Target: a mean nearest-neighbour distance of 2.274 Å for FeCoSi4 (R-3m), within 0.003 Å. Setting: pressure. Method: PBEsol in GPAW. Calculations are available only at 0, 5, 10 and 15 GPa.

We start at 0 GPa. This gives 2.312 Å. The value so far is too high. Since pressure usually brings the atoms closer together, the next run uses 10 GPa. It gives 2.276 Å. The target is reached within the tolerance. In total, two runs were made.